This search looks for the pressure at which the lattice parameter a of La2Y2Si3 (P-6m2) equals 4.6940 Å, to within 0.0050 Å. All runs are done with PBE in VASP. A run can be set up at 0, 1.5, 3 and 4.5 GPa, but not at any other setting.

A first run at 0 GPa gives 4.7616 Å.

So far the result is too high. It is known that pressure usually shortens the lattice parameters. This points to 3 GPa as the next setting, which gives 4.6923 Å.

This is within the tolerance. The search is complete.